The aim here is to find the biaxial strain in the (001) plane at which HfTi2GeO8 (Pmm2) attains a minimum direct gap of 4.122 eV, to within 0.040 eV. The answer comes from calculations with HSE06, run in VASP. Relaxation of the crystal structures preceded these calculations and was carried out with r2SCAN+rVV10. Calculations are available only at the following settings: -3, -2, -1 and 0 %.

The first run, at −3 %, gives 4.657 eV.

Since the first run already used an extreme setting and its result came out too high, there was no choice about the direction of the next step. That step was −1 %, with a result of 4.128 eV. That is close enough to the target of 4.122 eV, so the search stops after two runs.